**Ga2In3As2P3 (Cm): reaching a target density by varying the share of As replaced by Sb**

Here I looked for the share of As replaced by Sb that gives Ga2In3As2P3 (Cm) a density of 4.880 g/cm³, allowing a deviation of 0.007 g/cm³. All runs used PBE in VASP. Keep in mind that we can only run the calculations at 0, 25, 50, 75 and 100 %, so the answer has to be one of those settings.

The first run, at 50 %, gives 4.821 g/cm³. Since the result falls short and one run says nothing about the direction, the next step is simply a test at 100 %. That gives 4.878 g/cm³. Since this is within the tolerance, the search is finished, with two runs in total.